Target density of ScCu (CsCl type): scan over share of Cu replaced by Al

At which share of Cu replaced by Al does the density of ScCu (CsCl type) come to 4.89 g/cm³, within 0.10 g/cm³? Runs with MACE-MPA-0 in MACE 0.3.16 were made to find out. The set of settings was fixed in advance at 0, 25, 50, 75 and 100 %, so runs could be made at these values only.

The run at 25 % came first and gave 4.67 g/cm³. Too low so far. One run alone could not show the direction, and a second was made at 50 %, with 4.12 g/cm³.

The wrong way: a run on the other side, at 0 %, gave 5.19 g/cm³. Between the neighbouring settings 0 % and 25 % the result passed through 4.89 g/cm³, but no available setting came within the tolerance. The closest result, 4.67 g/cm³, came from 25 %. A linear estimate put the crossing at about 14 %.

All runs described above are listed below in the order in which they were made.

```
share replaced (%),density (g/cm³)
25,4.67
50,4.12
0,5.19
```